Searching elemental crystals for a target degree of spin polarisation near the Fermi level

The question is which of 11 elemental crystals comes within 2.0 % of a degree of spin polarisation near the Fermi level of 78.7 %. Calculations with r2SCAN in VASP check one candidate at a time. From earlier calculations, the candidates have the following volumes per atom:

```
candidate      volume per atom (Å³)
Co (hcp)                     10.577
Ni (hcp)                     10.538
Co (Fd-3m)                   11.243
Co (bcc)                     10.960
Rh (bcc)                     14.292
Tm (hcp)                     32.934
Ni (P6_3/mmc)                10.568
Ir (bcc)                     14.911
Ni (fcc)                     10.514
Fe (bcc)                     11.701
Co (fcc)                     10.850
```

Earlier results for elemental crystals show a trend: as the volume per atom grows, the degree of spin polarisation near the Fermi level mostly falls. This trend steers the choice of the next candidate.

1. The candidate Ni (P6_3/mmc) goes first and gives 75.6 %.
2. The result falls short of the target. We move to a smaller volume per atom and pick Ni (fcc) (10.514 Å³), which gives 77.5 %.

The result matches the target of 78.7 % within the tolerance. This is the crystal the search looks for.